### Screening crystals that contain iridium for a target maximum atomic spin moment

The goal is a maximum atomic spin moment of 1.1 μB, with a tolerance of 0.1 μB. We go through 9 crystals that contain iridium one at a time and calculate the maximum atomic spin moment with vdW-DF-cx in SIESTA 5.4.2. From earlier calculations, the mean nearest-neighbour distance of every candidate is already known:

```
candidate     structure  mean nearest-neighbour distance (Å)
TiIrBr6            C2/c                               2.5068
Co2AgIr          P4/mmm                               2.6116
Co7Ir              Fmmm                               2.4479
MnIrBr6            C2/c                               2.4792
K2IrF6            P-3m1                               2.1522
TiMnIr2Br12          C2                               2.5030
Li2IrO3            C2/m                               1.8872
FeIr3        Cu3Au type                               2.6769
Na4IrRuO6            C2                               2.1176
```

The search draws on earlier results for crystals that contain iridium, which show that a larger mean nearest-neighbour distance mostly comes with a larger maximum atomic spin moment.

For the first candidate, MnIrBr6, the calculation yields a maximum atomic spin moment of 3.8 μB.

To bring the result down toward the target, we choose a smaller mean nearest-neighbour distance: Li2IrO3 with 1.8872 Å, giving 0.5 μB.

The result lies below the target. We move to a larger mean nearest-neighbour distance and take K2IrF6 (2.1522 Å), which yields 0.7 μB.

This is too low, so the next candidate has a larger mean nearest-neighbour distance: Co7Ir, at 2.4479 Å. It gives 1.6 μB.

The search closes without a result after four runs. To reach 1.1 μB, the crystal needs mean nearest-neighbour distance between 2.1522 Å and 2.4479 Å, according to the results so far and the search rule. The untried candidates all fall outside that range. Of the computed crystals, K2IrF6 gives the closest value, 0.7 μB.